At which biaxial strain in the (010) plane does the volume per atom of Sn5Se7S3 (Cm) reach 24.90 Å³, within 0.05 Å³? To answer this, we ran PET-OMat-S+D3(BJ) calculations in UPET. We only have calculations at 0, +0.8, +1.6 and +2.4 %, so those are the settings to choose from.

The first run, at +1.6 %, gives 25.53 Å³. The value so far is too high. Since stretching a crystal usually gives it more volume, the next setting to try is +0.8 %, which gives 25.20 Å³. A linear estimate from the last two runs points to about +0.07 %. We use 0 %, the closest setting available, and get 24.89 Å³. This lands within the tolerance around the target of 24.90 Å³, so no further runs are needed.

Here are all the runs described above, in the order they were made.

```
strain (%)	volume per atom (Å³)
1.6	25.53
0.8	25.20
0	24.89
```